Which biaxial strain in the (001) plane gives K3Sb (Fm-3m) the mean nearest-neighbour distance we want?

At which biaxial strain in the (001) plane does the mean nearest-neighbour distance of K3Sb (Fm-3m) reach 3.622 Å, to within 0.001 Å? Calculations with WC in GPAW 26.7.0 can answer that. Here the choice is restricted: a run can be set up at -3, -2, -1 and 0 %, but nowhere else.

Starting at 0 %, the calculation gives 3.632 Å. It is well established that stretching a crystal usually moves its atoms apart. Given that the current value is too high, −2 % is the natural next choice, and it yields 3.622 Å. That meets the target: at −2 %, the value is 3.622 Å, after two runs in all.